Among 12 crystals of space group I-4m2, we want one whose band gap is 3.75 eV, within 0.20 eV. The band gap is calculated for each candidate in turn, with HSE06 in VASP. We did not relax the structures in this step. That had already been done with PBE. Here is the known mean atomic mass for every candidate.

| candidate | mean atomic mass (u) |
|---|---|
| Al3Ga2As5 | 59.5 |
| ScTaSi2O8 | 34.2 |
| WGeO4 | 53.4 |
| ZrGeO4 | 38.0 |
| Al5As4P | 46.6 |
| Hf2TiSiO8 | 46.7 |
| GaP | 50.3 |
| TiSnO4 | 38.4 |
| ScGeSbTe4 | 107.1 |
| MgCd4TeS4 | 73.0 |
| Al3Sb2As | 66.6 |
| Zn3Te2S | 80.6 |

Within crystals of space group I-4m2, the band gap is mostly smaller when the mean atomic mass is higher, based on earlier results. We lean on that here.

We start with GaP. Its band gap is 0.00 eV. We fell short, so the next pick has a lower mean atomic mass. That is ScTaSi2O8, with 34.2 u, giving 5.20 eV. A straight line through the last two results puts the target at a mean atomic mass of about 38.7 u. Of the crystals left, TiSnO4 comes nearest, at 38.4 u, and it gives 3.87 eV. This is the crystal we were looking for, so the search stops after three runs.